### Finding the shear strain between [001] and [110] that gives Ba2HfTiO6 (P4/mmm) the wanted minimum direct gap

The goal is a minimum direct gap of 1.974 eV for Ba2HfTiO6 (P4/mmm), with a tolerance of 0.006 eV, and the setting we vary is the shear strain between [001] and [110]. Each run is a PBEsol calculation in GPAW. We can only run the calculation at a fixed set of settings, namely 0, +1.5, +3 and +4.5 %.

We start at +3 % and get 1.905 eV. That's under the target, and a single run doesn't show the direction. So we try +4.5 %, and that gives 1.858 eV. Using a straight line through the two latest runs, we'd expect the target at about +0.8 %. We run the nearest setting, +1.5 %, and get 1.948 eV. A linear estimate from the last two points puts the target near +0.6 %. So we go to 0 %, the closest available setting, and get 1.977 eV. That is within the tolerance, so the search ends here, after four runs.